Out of 14 crystals that contain tellurium, one is sought whose density equals 8.699 g/cm³ within 0.200 g/cm³. The density is computed candidate by candidate with LDA in GPAW 26.7.0.

The mean atomic mass is already known for every candidate. The table below lists it.

| candidate | structure | mean atomic mass (u) |
|---|---|---|
| Pt2TeSeS2 | Cm | 110.1 |
| Ga4TeSe3 | P-3m1 | 80.4 |
| K2Te | P6_3/mmc | 68.6 |
| Li2GaInTe4 | I-4 | 88.6 |
| CdTe | zinc blende | 120.0 |
| HgZnTe2 | R3m | 130.3 |
| Sc2GeTe2Se2 | Imm2 | 82.2 |
| Na2Zn3Te4 | P-43m | 83.6 |
| SnTe | R3m | 123.2 |
| GePbTeSe | R3m | 121.6 |
| PdTe | NiAs type | 117.0 |
| Ga4TeSe2S | Cm | 74.6 |
| Pb2TeSe | R3m | 155.2 |
| LuTlTe2 | R-3m | 158.6 |

Among crystals that contain tellurium, the mean atomic mass and the density mostly rise together, according to earlier results. The search uses this relation. The search starts with Pb2TeSe, which gives 6.812 g/cm³. This result is too low. A crystal with a higher mean atomic mass is taken next. This is LuTlTe2, with a mean atomic mass of 158.6 u, and it gives 8.627 g/cm³. This is the crystal that was looked for. No further candidate needs to be examined.